Which share of P replaced by N brings the lattice parameter c of Al3Ga2In3P8 (Cm) to 6.097 Å, within 0.060 Å, can be answered with PBEsol calculations in VASP 6.6.1, and that is what was done here. The choice is restricted to 0, 12.5, 62.5, 87.5 and 100 %, since those are the only settings at which runs can be made.

The search begins at 12.5 %, which gives 6.698 Å. The value is above the target. With only one run there is no way to know which direction helps, so a second calculation at 62.5 % follows and yields 6.132 Å. That is within the tolerance of the target, so the search stops here.